Which of 12 crystals that contain gallium has a formation energy of -0.4149 eV/atom, within 0.0300 eV/atom? To find out, I calculated the formation energy for one candidate at a time. I used r2SCAN in the unnamed code. Earlier calculations give the volume per atom for every candidate. We collect them in the following table.

```
candidate            volume per atom (Å³)
ScAl2GaO6 (P2_1/c)                    9.8
GaIn2B3Sb6 (P3m1)                    25.0
GaAgHg2Te4 (I-42m)                   33.0
Al6GaInAs8 (Imm2)                    23.5
Ga3AuAs2Se2 (P-4m2)                  23.7
Ga3AsP2 (Imm2)                       21.0
YGaAu (P6_3/mmc)                     20.8
Zr2GaSb3 (P-4m2)                     22.6
Al2GaCd3Sb3Te3 (Cm)                  32.0
Li2Ga2Se3S (C2)                      22.5
AlGa3Sb4 (P3m1)                      29.0
ThGa (CsCl type)                     25.3
```

Earlier results for crystals that contain gallium show a trend. Those with a larger volume per atom mostly have a higher formation energy. We use this to guide the choice.

The first candidate is YGaAu. Its formation energy comes out as -0.8999 eV/atom. This result is too low. So the next candidate should have a larger volume per atom. I chose Ga3AuAs2Se2, with a volume per atom of 23.7 Å³. It gives -0.4015 eV/atom. This crystal meets the target. No further candidates need to be checked.